The following question is considered: at which strain along [0001] under uniaxial stress is a transverse strain of 0.29 % obtained for HfTaAlC (P-3m1), within 0.06 %? It is answered by calculations with PBE in VASP 6.6.1. The settings open to calculation are restricted to -2.4, -1.2, +1.2 and +2.4 %.

At +1.2 %, the first run yields -0.28 %. The value obtained so far is too low. Since a crystal that is stretched in one direction usually shrinks across it, the next run is made at -1.2 %, which gives 0.29 %. The deviation from the target of 0.29 % is within the tolerance, so the search stops here, after two runs in all.